### Finding a target elastic constant C11 among crystals that contain sulfur

Among 14 crystals that contain sulfur, I searched for an elastic constant C11 of 55.49 GPa within 5.00 GPa, running PET-OMat-S in UPET 0.3.1 for one candidate at a time.

The table lists the mean nearest-neighbour distance for each candidate, from previous calculations.

```
candidate	structure	mean nearest-neighbour distance (Å)
ZrWS8	P422	2.237
Ge5Se4S	R-3m	2.802
Mg2Zn5CdS8	R3m	2.384
Mg8Te3SeS4	P3m1	2.537
Mg2Hg4Te3S3	P3m1	2.654
Sn2PbSe2S	P-3m1	2.996
CaBe2CS	P3m1	2.030
Li2Cr3SO8	R-3m	1.882
CdCuS2	R3m	2.357
Hg4Te2SeS	P3m1	2.728
Cd5TeSe2S2	I-4m2	2.656
Hg5Se3S2	I-4m2	2.653
MgCd5SeS5	P31m	2.540
B2TeS2	I4_1md	2.006
```

Among crystals that contain sulfur, a larger mean nearest-neighbour distance has mostly gone with a lower elastic constant C11 in earlier results, so the search uses that.

1. Hg5Se3S2 first: 68.66 GPa.
2. That is above target. Next is Hg4Te2SeS, with a larger mean nearest-neighbour distance of 2.728 Å. Result: 55.46 GPa.

This crystal meets the target within the tolerance. Total: two runs.